Screening crystals of space group P4/mmm that contain molybdenum for a given elastic constant C44

Which of 10 crystals of space group P4/mmm that contain molybdenum has an elastic constant C44 of 41.74 GPa, within 2.00 GPa? The elastic constant C44 is calculated for one candidate at a time with SevenNet-0 in SevenNet.

Earlier calculations give the formation energy of each candidate:

| candidate | formation energy (eV/atom) |
|---|---|
| Ta3WMo2 | −0.2619 |
| NbMo3 | −0.1362 |
| NiMo | −0.0621 |
| TiCo6Mo | −0.1664 |
| Nb4WMo5 | −0.1784 |
| TaW2Mo | −0.1721 |
| NbMoSi4 | −0.4988 |
| Al5CuWMo | −0.2193 |
| TaAl5CuMo | −0.2301 |
| CoCuMo2 | 0.0847 |

Previous work on crystals of space group P4/mmm that contain molybdenum shows that their formation energies and elastic constants C44 mostly increase together, which guides the selection. We begin with Al5CuWMo. Its elastic constant C44 comes out as 36.10 GPa. This is too low, so a crystal with a higher formation energy is next: Nb4WMo5, with −0.1784 eV/atom. It gives 24.87 GPa. The result for Nb4WMo5 moved away from the target, against the rule of thumb. So the formation energy is not all that counts, and the search continues. To raise the result, we choose NiMo, whose formation energy of −0.0621 eV/atom is higher. The calculation gives 78.82 GPa. The last two results, joined by a straight line, reach the target at a formation energy of about −0.1420 eV/atom. Next comes NbMo3, the closest left at −0.1362 eV/atom, which gives 40.57 GPa. This crystal is therefore the one sought, and the search ends after four runs.